### Which biaxial strain in the (001) plane gives Ba2TiSnO6 (P4/mmm) the wanted minimum direct gap

We searched for the biaxial strain in the (001) plane that gave Ba2TiSnO6 (P4/mmm) a minimum direct gap of 2.09 eV, within 0.01 eV. The calculations used AM05 in VASP. The available settings were -1, 0, +1 and +2 %. No others could be used.

A first run at 0 % came out at 2.06 eV. The value lay below the target. One run could not tell us which way to move. At -1 %, we got 2.09 eV. That met the tolerance. The search was over after two runs.